I looked for a crystal among 11 crystals of space group Fm-3m with a minimum direct gap of 2.51 eV within 0.10 eV, calculating one candidate at a time with r2SCAN in the unnamed code. For each candidate, the shortest interatomic distance is known from previous calculations:

| candidate | shortest distance (Å) |
|---|---|
| K2PtH6 | 1.64 |
| Mg2Si | 2.74 |
| Mg2OsH6 | 1.68 |
| Mg2Sn | 2.93 |
| Ba2TaBiO6 | 1.99 |
| Cs2AgBiF6 | 2.26 |
| Ca2Si | 3.10 |
| Cs3Bi | 4.06 |
| Cs2AgBiBr6 | 2.81 |
| Rb2KAsF6 | 2.05 |
| Rb3AsF6 | 2.05 |

Earlier results for crystals of space group Fm-3m point to a rule that holds for most of them: a larger shortest interatomic distance goes with a smaller minimum direct gap. The candidates were picked on that basis. The search begins with Mg2OsH6, whose minimum direct gap is 3.83 eV. The result is above the target, so I took Rb2KAsF6, with a larger shortest interatomic distance of 2.05 Å. It gives 4.98 eV. Contrary to expectation from shortest interatomic distance, the result for Rb2KAsF6 lies further from the target. The search continues with another candidate. Since the value is too high, the next choice is Ca2Si, whose shortest interatomic distance is larger at 3.10 Å. The result is 0.79 eV. A linear estimate through the last two results puts the shortest interatomic distance at about 2.67 Å. The nearest remaining crystal, Mg2Si at 2.74 Å, gives 2.49 eV. This is the crystal in question. The search is finished after four runs.